This study searches among 10 crystals that contain zirconium for one with a minimum direct gap of 4.283 eV, to within 0.100 eV, calculating candidates one by one with HSE06@PBE in GPAW. The calculations start from structures that had previously been relaxed with PBEsol. The following table lists the candidates together with their known mean atomic mass.

\begin{tabular}{lr}
\hline
candidate & mean atomic mass (u) \\
\hline
SrCaZrSnO6 (P4/mmm) & 43 \\
ZrSe2 (P4\_2/nmc) & 83 \\
ZrPbSeO2 (P4/mmm) & 82 \\
ZrHfSe2O2 (Pmm2) & 77 \\
Zr3GeO8 (Amm2) & 40 \\
ZrSiGe4N8 (R3m) & 37 \\
ZrCO4 (I4\_1/amd) & 28 \\
PbZrO3 (P4mm) & 69 \\
KBaZrNbO6 (F-43m) & 46 \\
ZrHf3S8 (I-42m) & 74 \\
\hline
\end{tabular}

Among crystals that contain zirconium, a higher mean atomic mass has mostly gone together with a smaller minimum direct gap in earlier results, and the search uses this as a guide.

Starting with ZrHf3S8, we obtain 2.209 eV.

Since the last result is too low, SrCaZrSnO6 is chosen next for its lower mean atomic mass of 43 u. The calculation gives 4.122 eV.

A straight line through the last two results puts the target at a mean atomic mass of about 40 u. Of the candidates left, Zr3GeO8 (40 u) comes nearest, and it gave 4.297 eV.

That value is close enough to the target of 4.283 eV, so this crystal is the one sought.